## Maximum zone-centre phonon frequency without LO shift of TaNbP2 (Imm2) as a function of biaxial strain in the (001) plane

Using rev-vdW-DF2 in CP2K, runs at several settings of the biaxial strain in the (001) plane are made until the maximum zone-centre phonon frequency without LO shift of TaNbP2 (Imm2) lies within 0.50 cm⁻¹ of 394.01 cm⁻¹. Calculations are available only at 0, +1, +2 and +3 %.

We start at 0 %, which gives 396.68 cm⁻¹. Settings on only one side remain after the first run, at an extreme setting, returned a value that is too high. Running +2 % next gives 390.54 cm⁻¹. From a linear estimate through the last two points, the target lies at about +0.9 %. The run at the nearest available setting, +1 %, gives 394.09 cm⁻¹. This meets the target of 394.01 cm⁻¹ within the tolerance, and no further runs are needed.